The question for TiW2MoSe8 (Pmm2) is which pressure puts its density at 7.688 g/cm³, allowing 0.010 g/cm³ either way. We find out with rev-vdW-DF2 calculations in CP2K. The settings available for the runs were 0, 0.5, 1 and 1.5 GPa, and no others.

The first run, at 0 GPa, gives 7.438 g/cm³. The value so far is too low. Since pressure raises the density, the next setting should lie on the side that corrects this, so we try 0.5 GPa, which gives 7.529 g/cm³. The straight line through the last two points meets the target at roughly 1.37 GPa. At 1.5 GPa, the closest available setting, the result is 7.691 g/cm³. With this result inside the tolerance, we can stop the search.